**Target electron affinity within films that contain bismuth**

We want a crystal with an electron affinity of 3.082 eV, within 0.040 eV, from a list of 12 films that contain bismuth. Method: PBE, program: SIESTA, one candidate per run.

The table below gives the mean nearest-neighbour distance of each candidate, taken from earlier calculations.

| candidate | crystal structure | film | mean nearest-neighbour distance (Å) |
|---|---|---|---|
| NaBiTe2(11-20) | R-3m | 6.8 Å | 3.1479 |
| Lu2Sc2BiSb2As(11-20) | – | 9 Å, As at the surface | 2.8234 |
| Lu2Sc2BiSb2P(11-20) | – | 9 Å, P at the surface | 2.7474 |
| CaMg2BiAs(11-20) | – | 10 Å, As at the surface | 2.8068 |
| Mg3Bi2(11-20) | P-3m1 | 9.3 Å | 2.9627 |
| Bi2SO2(101) | I4/mmm | 11.1 Å | 2.3791 |
| Ga4BiSbP2(11-20) | – | 8 Å, Bi at the surface | 2.4569 |
| Sc2BiBrO4(101) | P4/mmm | 10.8 Å | 2.1455 |
| CaMg2Bi2(11-20) | – | 10 Å, Bi at the surface | 3.0009 |
| MgTiNi2Bi2(11-20) | R3m | 4.3 Å | 2.4471 |
| Ga2BiSb(110) | I-42d | 4.5 Å | 2.7035 |
| InBi(110) | zinc blende | 9.7 Å | 2.9649 |

Earlier work on films that contain bismuth suggests a rule of thumb: where the mean nearest-neighbour distance is larger, the electron affinity is mostly larger too. We follow it here.

The first run is Ga2BiSb(110), giving 3.594 eV.

Too high, so we chose Bi2SO2(101), with a smaller mean nearest-neighbour distance of 2.3791 Å. It gives 3.061 eV.

So this crystal is the one the search was after. Done after two runs.